This part looks for the biaxial strain in the (001) plane that gives GaAlP2 (P-4m2) a bulk modulus of 90.7 GPa, within 0.8 GPa. All runs use PBEsol in Quantum ESPRESSO 7.5. Calculations are only available at the following settings: -2, -1, 0, +1 and +2 %.

Our first run is at 0 % and gives 86.5 GPa.

The value is too low. With a single run we cannot yet tell the direction, so the next run is at +2 %, which gives 79.1 GPa.

From a straight line through the two latest points, the target should lie near -1.1 %. At -1 %, the nearest available setting, we get 90.3 GPa.

This is close enough to the target of 90.7 GPa, and the search ends after three runs.